**Adjusting the number of layers to bring As2Se3 (C2/m) to a target mean nearest-neighbour distance**

Search for the number of layers that brings the mean nearest-neighbour distance of As2Se3 (C2/m) to 2.5325 Å, within 0.0005 Å, using PBE+D3(BJ) calculations in the unnamed code. Calculations are limited to the settings 1, 2, 3 and 4 layers.

Run 1, at 2 layers, gives 2.5304 Å.

The value is too low, but a single run gives no direction. Tried 3 layers next and got 2.5322 Å. Inside the tolerance, so search finished. Total: two runs.